You vary the strain along [010] under uniaxial stress for Co5RuW2 (Amm2) until its uniaxial stress comes to 5.69 GPa within 1.00 GPa. The calculations run in UPET with PET-OMat-S. Only the settings -3, -1.5, +1.5 and +3 % are available for runs.

The search begins at -3 %, which gives -13.27 GPa. The current value is too low. From physics we know that more stretching needs more tensile stress, so -1.5 % is the sensible next choice. It yields -6.20 GPa. The last two runs, joined by a straight line, suggest about +1.0 %. The closest available choice is +1.5 %, and it yields 5.16 GPa. The value is within the tolerance, and the search ends after three runs.